### Finding the strain along [0001] under uniaxial stress that gives LaGaO3 (R-3c) a target band gap

I look for the strain along [0001] under uniaxial stress at which the band gap of LaGaO3 (R-3c) comes to 3.329 eV, within 0.004 eV, using PBE in VASP 6.6.1. My calculations cover -0.75, 0, +0.75 and +1.5 % and nothing else.

At -0.75 %, the first result is 3.345 eV. At the extreme setting used first, the computed value is too high. The remaining settings lie on a single side, and +0.75 % is taken next. It gives 3.300 eV. A linear estimate gives about -0.22 %. The nearest setting to that is 0 %, where the result is 3.327 eV. It meets the target of 3.329 eV within the tolerance, so I made no further runs.

The table below lists all runs described above, in the order I made them.

\begin{tabular}{lr}
\hline
strain (\%) & band gap (eV) \\
\hline
-0.75 & 3.345 \\
0.75 & 3.300 \\
0 & 3.327 \\
\hline
\end{tabular}